At what biaxial strain in its plane does GaS (single layer) reach a band gap of 2.60 eV, within 0.05 eV? I addressed this with a series of r2SCAN calculations in GPAW. Calculations can be carried out only at the following settings: 0, +1.2, +2.4 and +4.8 %.

The initial calculation at +2.4 % resulted in 2.45 eV. The result is too low, but one point cannot show the direction of change, so I added a run at +4.8 %. This gave 1.89 eV. A linear estimate from the last two runs places the target near +1.8 %. I therefore ran at +1.2 %, the closest setting available, and obtained 2.70 eV. For the adjacent settings +1.2 % and +2.4 %, the results enclose 2.60 eV but remain outside the tolerance. I found the closest agreement for +1.2 %, with 2.70 eV. Linear interpolation between +1.2 % and +2.4 % suggests that the target corresponds to about +1.7 %.

All runs described above are collected below in the order in which they were made.

| strain (%) | band gap (eV) |
|---|---|
| 2.4 | 2.45 |
| 4.8 | 1.89 |
| 1.2 | 2.70 |